Finding the wanted shear modulus among crystals of space group C2/m

Which of 10 crystals of space group C2/m has a shear modulus of 19.54 GPa, within 2.00 GPa? We calculate the shear modulus for one candidate at a time with PET-OMat-S in UPET 0.3.1. Previous calculations provide the mean nearest-neighbour distance of each candidate. The table lists them.

```
candidate	mean nearest-neighbour distance (Å)
Zr2Si3Sb	2.611
Cu3AuSn4	2.642
Li2ScGaO4	2.063
Y6ScGaN8	2.359
Na3Li2Cl5	2.680
AlAuC2N4	1.421
NiCu7	2.533
In2NiAg	2.685
NaNiO2	2.029
Na2CdSnSe4	2.821
```

Earlier results for crystals of space group C2/m suggest a rule. Those with a larger mean nearest-neighbour distance mostly show a lower shear modulus, and this steers the choice.

The first candidate is Li2ScGaO4. Its shear modulus comes out as 54.74 GPa.

The value is too high. In2NiAg, with a larger mean nearest-neighbour distance of 2.685 Å, comes next and gives 27.08 GPa.

This is too high, so the next candidate has a larger mean nearest-neighbour distance: Na2CdSnSe4, with 2.821 Å. It gives 18.76 GPa.

The target is met by Na2CdSnSe4, with 18.76 GPa. This took three runs.